Exercise: setting the lattice parameter c of AgO (P4_2/mmc) by changing the share of O replaced by N

Using PET-MAD-S 1.6 in UPET, we search for the share of O replaced by N at which the lattice parameter c of AgO (P4_2/mmc) equals 5.5660 Å within 0.0008 Å. The available runs cover 0, 6.25, 12.5 and 25 %, and no other settings.

The calculation at 6.25 % comes out at 5.5643 Å. The value lies below the target, and one run alone does not show the direction. So we also calculate at 25 % and get 5.5496 Å.

The direction was wrong. A run on the other side, at 0 %, gives 5.5662 Å. That is close enough to the target of 5.5660 Å, and we stop after three runs.